We require the biaxial strain in the (0001) plane that brings the mean nearest-neighbour distance of ZnO (wurtzite) to 1.975 Å (tolerance 0.001 Å). Runs were made with Quantum ESPRESSO at the PBEsol level. Runs are limited to 0, +0.75, +1.5 and +2.25 %, and no intermediate settings are available.

A first calculation at 0 % yields 1.970 Å. Because stretching a crystal usually moves its atoms apart, a value that is too low points towards +1.5 %. That setting is run next and yields 1.980 Å.

On a linear estimate the target lies at roughly +0.75 %, so the next run was at +0.75 %. It gives 1.975 Å. That lies within tolerance, and no further runs are needed.